At which pressure does the mean nearest-neighbour distance of Na2WO4 (spinel) come to 1.898 Å, within 0.004 Å? We answer this with calculations using PBE in VASP. Runs are possible only at 0, 5, 10 and 20 GPa, and the search therefore stays within this set.

Starting at 0 GPa, we find 1.985 Å. So far the value is too high. We know that pressure usually brings the atoms closer together. The next run therefore uses 10 GPa and returns 1.932 Å. A linear estimate from the last two runs places the target near 16.4 GPa. We run at 20 GPa, the closest setting available, and obtain 1.900 Å. This lies within the tolerance, and the search ends after three runs.